**Steering the maximum zone-centre phonon frequency without LO shift of Si3N4 (P6_3/m) with the biaxial strain in the (0001) plane**

The goal is to find the biaxial strain in the (0001) plane at which the maximum zone-centre phonon frequency without LO shift of Si3N4 (P6_3/m) comes to 997 cm⁻¹, give or take 3 cm⁻¹. The tool for this is PBE, run in the unnamed code. Runs were possible at a fixed set of values, namely -1.5, -0.75, 0, +0.75 and +1.5 %.

The search begins at +0.75 %, which gives 1014 cm⁻¹.

Too high, then. One point alone does not reveal the direction, so the next run is at -0.75 %. It returns 1040 cm⁻¹.

A linear estimate from the last two runs puts the target near +1.73 %. We run at +1.5 %, the nearest setting. The result is 999 cm⁻¹.

That is within the tolerance, so the search ends here.